The aim was a minimum direct gap of 4.789 eV for Si3GeO8 (P321), within 0.006 eV, by adjusting the biaxial strain in the (0001) plane. All runs were PBEsol calculations in VASP. I should mention that I'm limited to -2, -1, 0, +1 and +2 %, and runs at any other setting aren't possible.

Starting at 0 %, I obtained 4.763 eV. Too low, then, though from one point there's no telling which way to go. I therefore did a second run at +2 %, which came out at 4.690 eV. Fitting a straight line to the last two runs points to about -0.7 %. The run at -1 %, as close to that as the settings allow, gave 4.791 eV. That falls within the tolerance, so no further runs were needed.